# Choosing the biaxial strain in the (10-10) plane at which CdHgS2 (P3m1) attains a required maximum zone-centre phonon frequency without LO shift

For CdHgS2 (P3m1), which biaxial strain in the (10-10) plane gives a maximum zone-centre phonon frequency without LO shift of 301.0 cm⁻¹, within 0.5 cm⁻¹? We answer this with calculations in SIESTA, using LDA. Runs are possible at 0, +0.8, +1.6 and +2.4 % and at no other settings.

The search starts at 0 %. The result there is 310.0 cm⁻¹. With the first setting already at the limit of the range and its result too high, every remaining candidate lies on one side. Next in line is +1.6 %, with a result of 303.7 cm⁻¹. From the last two runs, a linear estimate places the target near +2.29 %. The run at +2.4 %, the nearest available, yields 300.7 cm⁻¹. Since this is close enough to 301.0 cm⁻¹, the search ends at this point.